Calculations with LDA in Quantum ESPRESSO 7.5 serve to determine the shear strain between [001] and [110] at which KTaO3 (cubic perovskite) reaches a band gap of 1.94 eV, within 0.01 eV. All calculations start from structures relaxed with r2SCAN. Calculations can be carried out only at the following settings: 0, +1.8, +3.6 and +5.4 %.

The first run, at 0 %, gives 2.07 eV. With the first run at the end of the available range and its result too high, all remaining candidates lie on one side. +3.6 % is tried next and gives 1.99 eV.

Drawing a straight line through the last two results points to about +5.9 %. At +5.4 %, the nearest setting available, the result is 1.94 eV. Here the result falls within the tolerance, which concludes the search.

In order of execution, the runs discussed so far are summarized below.

| strain (%) | band gap (eV) |
|---|---|
| 0 | 2.07 |
| 3.6 | 1.99 |
| 5.4 | 1.94 |